The aim is to find the pressure at which the basal-plane lattice thermal conductivity at 300 K of LiPN2 (I-42d) reaches 57 W/(m K), within 2 W/(m K). Calculations with PET-OMat-S in UPET 0.3.1 answer this. The set of possible settings was limited to 0, 5, 10, 15 and 20 GPa.

A first calculation at 0 GPa returns 34 W/(m K).

Since the first setting lies at one end of the range, a result that is too low leaves only one side open. The search moves to 10 GPa. This run gives 56 W/(m K).

The result is within the tolerance. No further runs are needed.